Density across crystals of space group P-62m: locating a target value

Among 9 crystals of space group P-62m, we seek one whose density is 12.05 g/cm³ within 0.10 g/cm³, calculating candidates one by one with PBEsol in VASP 6.6.1.

Known values of mean atomic mass for the candidates are as follows.

```
candidate  mean atomic mass (u)
CoSiGe                       53
LuAgSi                      104
NaLi2Te3                     70
LaCdPd                      119
HfRhSn                      133
NbV2N3                       39
Mo2Si                        73
Ta3V7Si6                     67
NiRuSi                       63
```

Earlier results show a trend among crystals of space group P-62m: the mean atomic mass and the density mostly rise together, so a higher mean atomic mass points to a higher density. The candidates are chosen accordingly.

Ta3V7Si6 comes first and gives 8.10 g/cm³. The next candidate, LaCdPd, has a higher mean atomic mass of 119 u, chosen because the last result was too low. Its result is 8.60 g/cm³. The value is too low, which points to a higher mean atomic mass. The next candidate, HfRhSn at 133 u, gives 11.99 g/cm³. This crystal meets the target of 12.05 g/cm³, so the search ends after three runs.